We look among 8 crystals of space group R-3m that contain selenium for one whose elastic constant C12 equals 23 GPa to within 1 GPa. Each candidate in turn receives a PBEsol calculation in VASP. Previous calculations provide the formation energy of all candidates, and the following table summarizes them.

```
candidate,formation energy (eV/atom)
LuTlSe2,-1.303
MgPbSe2,-0.865
LaTlSe2,-1.394
Ni3Pb2Se2,-0.270
Cd2SeS,-0.493
Mg2SeS,-1.366
Bi4Se3,-0.267
Mg2TeSe,-1.016
```

Earlier calculations on crystals of space group R-3m that contain selenium reveal a trend: the crystals with a higher formation energy mostly show a higher elastic constant C12 as well. The search follows this trend.

We take Ni3Pb2Se2 first and obtain an elastic constant C12 of 57 GPa.

Since the result exceeds the target, the next candidate has a lower formation energy. We take LaTlSe2 (-1.394 eV/atom) and find 23 GPa.

Here the result agrees with the target of 23 GPa, which identifies this crystal as the one sought.